The task is to find, among 8 crystals of three elements, one with a mean nearest-neighbour distance of 3.186 Å, within 0.030 Å. Candidates are calculated one by one with LDA in VASP. The table lists the mean atomic mass of each candidate, which is already known:

```
candidate  structure  mean atomic mass (u)
ZnCd3S4           Cm                  66.4
Sb3AsSe3         R3m                  96.7
TaAl2W        P4/mmm                 104.7
NiPdO2          R-3m                  49.3
CuHgO2          P3m1                  74.0
CdPbBi2        P-4m2                 184.4
NbWS4          P-6m2                  67.5
TaNbC2          R-3m                  74.5
```

The choice is guided by earlier results. For crystals of three elements, a higher mean atomic mass mostly means a larger mean nearest-neighbour distance. The search begins with Sb3AsSe3. The result is 2.472 Å. This is too low. The next candidate should have a higher mean atomic mass. CdPbBi2, at 184.4 u, gives 3.180 Å. This crystal meets the target. No further candidates are needed.